**Step by step: screening crystals of space group P2 for their maximum zone-centre phonon frequency without LO shift**

Which of 8 crystals of space group P2 has a maximum zone-centre phonon frequency without LO shift of 1228.4 cm⁻¹, within 30.0 cm⁻¹? We calculate the maximum zone-centre phonon frequency without LO shift with SevenNet-0+D3(BJ) in SevenNet, one candidate at a time.

Here is the mean nearest-neighbour distance for each candidate, as found in earlier calculations.

```
candidate  mean nearest-neighbour distance (Å)
SnSiO4                                   1.720
TaNbGa2O8                                1.937
TiSiO4                                   1.681
ZrHfI8                                   2.786
Ag2Si2O5                                 1.783
SiSnCO6                                  1.527
TiSiCO6                                  1.509
ZrHfCl8                                  2.397
```

For crystals of space group P2, earlier results suggest that a larger mean nearest-neighbour distance usually goes with a lower maximum zone-centre phonon frequency without LO shift. This helps us decide which candidate to try.

The first candidate is ZrHfI8, and its maximum zone-centre phonon frequency without LO shift comes out as 168.8 cm⁻¹.

We are below the target, so we go to SiSnCO6, whose mean nearest-neighbour distance of 1.527 Å is smaller. This gives 1185.3 cm⁻¹.

Since the value falls short, we look for a smaller mean nearest-neighbour distance. TiSiCO6 has 1.509 Å, and its result is 1208.3 cm⁻¹.

This lies within the tolerance, so the search ends with this crystal.